Which of the crystals that contain tin comes closest to a target electronic permittivity

The question is which of 13 crystals that contain tin has an electronic permittivity of 3.794, within 0.200. The electronic permittivity is calculated with r2SCAN+D3(BJ) in the unnamed plane-wave code, one candidate at a time.

From earlier calculations, the minimum direct gap of each candidate is already known:

```
candidate         structure  minimum direct gap (eV)
SnSeS                  P3m1                     1.79
MgSnO3                  R-3                     3.79
SnSiO4                 Cmmm                     3.11
SnO2                 P6_222                     2.70
SnO2                   Pbcn                     2.16
BaNaAgSnSe4              C2                     1.57
SnSeS                 P-3m1                     1.60
SnO2                 rutile                     1.84
SnAs2H22C16Br6F2        P-1                     2.34
Si3SnO8                Immm                     4.66
Ba2SnO4              I4/mmm                     3.88
Si7SnC8                P3m1                     2.86
SnS2                  Fd-3m                     1.59
```

Earlier results for crystals that contain tin show that those with a larger minimum direct gap mostly have a lower electronic permittivity, which helps guide the choice.

First up is Si3SnO8, which gives 3.468. To bring the value up, MgSnO3 is next, as its minimum direct gap is smaller (3.79 eV). The result is 3.557. With the last result too low, SnSiO4 follows (minimum direct gap 3.11 eV, which is smaller), and it gives 3.723. Close enough: this is the crystal that was wanted.